Locating the strain along [001] under uniaxial stress at which CoNi3Ge4 (Pm) reached the desired density

For CoNi3Ge4 (Pm), the aim was to find the strain along [001] under uniaxial stress at which the density came to 8.432 g/cm³, to within 0.004 g/cm³. This was done by calculations with PBEsol, using GPAW 26.7.0. Only the settings -3, -2, -1 and 0 % were open to calculation.

The value obtained in the first run, at 0 %, was 8.377 g/cm³. So far the result had been too low. It is known that stretching a crystal usually lowers its density. The search therefore moved to -1 %, and this gave 8.405 g/cm³. A straight line through the last two runs reached the target at about -2.0 %. The nearest available setting was -2 %, which gave 8.432 g/cm³. It fell within the tolerance, so the search stopped at this point.